# Solving for pressure: the density of Zr2TiGeO8 (Cm)

The task: find the pressure at which Zr2TiGeO8 (Cm) has a density of 4.88 g/cm³, to within 0.03 g/cm³. We compute with PET-MAD-S 1.6 in UPET. The set of possible settings consists of 0, 5, 10, 15 and 20 GPa and nothing in between.

The search begins at 0 GPa, which gives 4.53 g/cm³. We know that pressure raises the density. With the current value too low, this points to 5 GPa, which yields 4.67 g/cm³. The last step went the right way but not far enough, so we go on to 10 GPa. It gives 4.80 g/cm³. A straight line through the last two runs reaches the target at about 13.1 GPa. The nearest available setting, 15 GPa, gives 4.93 g/cm³. The search ends without a match. Settings 10 GPa and 15 GPa lie next to each other and enclose the target 4.88 g/cm³, yet both miss the tolerance. We report 15 GPa as the closest, at 4.93 g/cm³, and estimate by linear interpolation that the target corresponds to about 13.1 GPa.